Using LAMMPS with Stillinger-Weber, we search for the pressure at which CdHgTeS (R3m) reaches a maximum zone-centre phonon frequency without LO shift of 334.8 cm⁻¹, within 0.5 cm⁻¹. Calculations are available only at the following settings: 0, 0.5, 1 and 1.5 GPa.

The first run, at 0 GPa, gives 328.3 cm⁻¹. Since the first run already sat at one end of the range of settings and its value was too low, the remaining candidates all lie on one side of it. Of these, 0.5 GPa comes next, and it gives 331.6 cm⁻¹. A linear estimate from the last two runs puts the target at about 0.98 GPa. The nearest setting we can use is 1 GPa, and it gives 334.8 cm⁻¹. The result lies within the tolerance, so no further runs are needed.